Using VASP with HSEsol, we determined which shear strain between [0001] and [1-100] brings the band gap of LiScF4 (R-3m) to 8.29 eV, allowing a deviation of 0.01 eV. Structural relaxation had been carried out with PBE before the present calculations. Runs are available at 0, +1.5, +3 and +4.5 % and at no other settings.

Starting at 0 %, we obtain 8.32 eV. Since the first run was made at an extreme setting and the value obtained was too high, the remaining settings all lie on one side. Of these, +3 % is the next, and it gives 8.24 eV.

A straight line through the last two runs reaches the target at about +1.1 %. The nearest available setting is +1.5 %, which gives 8.28 eV. With the target of 8.29 eV now matched within the tolerance, the search ends after three runs.